Aim: a crystal among 14 crystals that contain silver with a mean nearest-neighbour distance of 1.9648 Å, within 0.0400 Å. Method: PBEsol in VASP 6.6.1, one candidate at a time. The mean atomic mass is already known for each candidate:

| candidate | structure | mean atomic mass (u) |
|---|---|---|
| In2Ag3Au3 | Pmm2 | 143.02 |
| Zn2AgH3O | P4/mmm | 36.81 |
| KAg | P4/mmm | 73.48 |
| Cu2AgGe | Heusler | 76.90 |
| Ag2PdSnO4 | I-4m2 | 63.11 |
| Cu5AgPt2 | Cmmm | 101.97 |
| Sc2AgRh | P4/mmm | 75.17 |
| SrTa2Ag2Te7 | I4/mmm | 129.87 |
| CrAgSe2 | R3m | 79.45 |
| Ag2MoO4 | spinel | 53.67 |
| Ag3Au | R-3m | 130.15 |
| FeAg | P4/mmm | 81.86 |
| AgRu | CsCl type | 104.47 |
| InAg4Sn2Sb | I4/mmm | 113.19 |

Guide for the search: among crystals that contain silver, earlier results show that a higher mean atomic mass mostly comes with a larger mean nearest-neighbour distance.

The first candidate is Cu2AgGe, which gives 2.6267 Å. The value is above the target. I move to Zn2AgH3O, whose mean atomic mass is lower (36.81 u), and obtain 1.9827 Å. The result is close enough to 1.9648 Å, so this crystal is my answer.